A search among films with (11-20) faces for a given electron affinity

Among 12 films with (11-20) faces, a crystal is sought whose electron affinity lies within 0.1 eV of 3.5 eV. The electron affinity is obtained candidate by candidate from revTPSS calculations in VASP. The structures used here were relaxed beforehand with r2SCAN.

The band gap of each candidate is known from earlier calculations and is listed below.

| candidate | crystal structure | film | band gap (eV) |
|---|---|---|---|
| CdSe(11-20) | wurtzite | 6.4 Å | 2.0 |
| Al3In2P5(11-20) | R3m | 8.0 Å | 1.4 |
| AlInSbP(11-20) | R3m | 6.4 Å | 0.4 |
| AgHF2(11-20) | R-3m | 5.5 Å | 2.2 |
| AlP(11-20) | wurtzite | 15.4 Å | 1.9 |
| SnPb2Se3(11-20) | P-3m1 | 4.3 Å | 1.4 |
| AlGa4Sb2As3(11-20) | R3m | 8.3 Å | 0.9 |
| KNO3(11-20) | R3m | 11.0 Å | 3.3 |
| Sn3Te2Se(11-20) | P-3m1 | 8.7 Å | 0.7 |
| MgScGaO4(11-20) | R3m | 6.6 Å | 3.4 |
| HgCdTe2(11-20) | R3m | 9.4 Å | 1.1 |
| MgHgTe2(11-20) | R3m | 9.2 Å | 1.5 |

Earlier results for films with (11-20) faces show that those with a larger band gap mostly have a smaller electron affinity, and this guides the choice of candidates.

1. The first candidate is Al3In2P5(11-20), whose electron affinity comes out as 4.1 eV.
2. Because the result is too high, a candidate with a larger band gap followed, namely AgHF2(11-20) with 2.2 eV. The calculated value is 3.6 eV.

This identifies the crystal sought, and no further candidates need to be examined.